### Setting the strain along [0001] under uniaxial stress for a target band gap in Mo2TeS3 (P3m1)

At which strain along [0001] under uniaxial stress does the band gap of Mo2TeS3 (P3m1) reach 0.14 eV, to within 0.01 eV? Calculations with LDA in Quantum ESPRESSO 7.5 answer the question. The available runs cover -1.5, -0.75, 0, +0.75 and +1.5 % and nothing in between.

We start at 0 % and obtain 0.24 eV.

To see which way the value moves after a first result that is too high, we add a run at -1.5 % and obtain 0.15 eV.

With the target reached within the tolerance, no further runs are needed. In total the search took two runs.